Picking from crystals that contain lanthanum by longitudinal speed of sound

Candidates are 12 crystals that contain lanthanum. Want longitudinal speed of sound at 4.515 km/s, within 0.100 km/s. PBEsol in VASP, one at a time.

Mean nearest-neighbour distance of the candidates, from earlier calculations:

| candidate | structure | mean nearest-neighbour distance (Å) |
|---|---|---|
| KLaHf2O6 | P4/mmm | 2.197 |
| K2LaScTe4 | C2/m | 3.114 |
| LaIrSi3 | I4mm | 2.526 |
| LaI | NiAs type | 3.267 |
| LiLaCdSb2 | Pmmm | 2.988 |
| LaPtBi | half-Heusler | 2.972 |
| K2LaLuTe4 | C2/m | 3.162 |
| La2ZnO4 | I4/mmm | 2.134 |
| LaCuSb2 | P4/nmm | 2.899 |
| KLaHfO4 | P4/nmm | 2.159 |
| La4PS3 | Pm-3m | 2.923 |
| LaYS3 | P3m1 | 2.760 |

Earlier results on crystals that contain lanthanum: as the mean nearest-neighbour distance rises, the longitudinal speed of sound mostly falls. A larger mean nearest-neighbour distance usually means a lower longitudinal speed of sound. This guides which candidate to try.

LaI first. Result: 3.762 km/s.

Under target, so smaller mean nearest-neighbour distance next. Candidate LaPtBi, mean nearest-neighbour distance 2.972 Å. Result: 3.517 km/s.

Result for LaPtBi went the wrong way. Mean nearest-neighbour distance alone does not decide it. Continuing. Under target, so smaller mean nearest-neighbour distance next. Candidate LaIrSi3, mean nearest-neighbour distance 2.526 Å. Result: 5.440 km/s.

Linear estimate: mean nearest-neighbour distance near 2.741 Å. Nearest remaining candidate is LaYS3, at 2.760 Å. Got 4.506 km/s.

That matches the target of 4.515 km/s. This is the crystal we looked for.